### A wanted volume per atom for NiO (P4_2/mmc): finding the right strain along [100] under uniaxial stress

For NiO (P4_2/mmc), a volume per atom of 9.47 Å³ is wanted, with a tolerance of 0.01 Å³. The strain along [100] under uniaxial stress is changed from run to run, and the volume per atom is calculated each time with PBEsol in the unnamed code. The choice of settings is limited, since a run can be set up only at -2, -1, 0, +1 and +2 %.

To begin with, a calculation is made at 0 %. It gives 9.57 Å³. A value that is too high has been obtained. As stretching a crystal usually gives it more volume, the next run is made at -2 %. This run yields 9.48 Å³. The result is close enough to the target, 9.47 Å³, and no further runs are needed. In total, two runs were made.